Using r2SCAN in the unnamed plane-wave code, calculate the mean nearest-neighbour distance of 10 crystals that contain copper one by one until one comes to 2.847 Å within 0.020 Å. Before starting, the mean atomic mass of each crystal is available, as follows.

```
candidate      structure  mean atomic mass (u)
Ga2CuAgTeSe3          P1                 84.42
ScHfTiCuO6            R3                 43.09
In3Ni2Cu2Sn         Pmm2                 88.46
Cu3Ag3Sn2           P4mm                 93.96
Ga2CuAgTe2Se2         C2                 90.50
Al2CuAsTe2         I-4m2                 74.61
GaCu2BSe4            I-4                 65.44
AlCuPt2            I-4m2                120.17
CuAg3Au2Sn2           Pm                127.31
Al2CoCu          Heusler                 44.11
```

For crystals that contain copper, a higher mean atomic mass has mostly gone with a larger mean nearest-neighbour distance in earlier results. This guides the choice here.

The first crystal calculated is AlCuPt2, giving 2.653 Å.

Too low, so next a crystal with a higher mean atomic mass: CuAg3Au2Sn2 (mean atomic mass 127.31 u), which gives 2.851 Å.

This crystal meets the target of 2.847 Å. Search ended after two runs.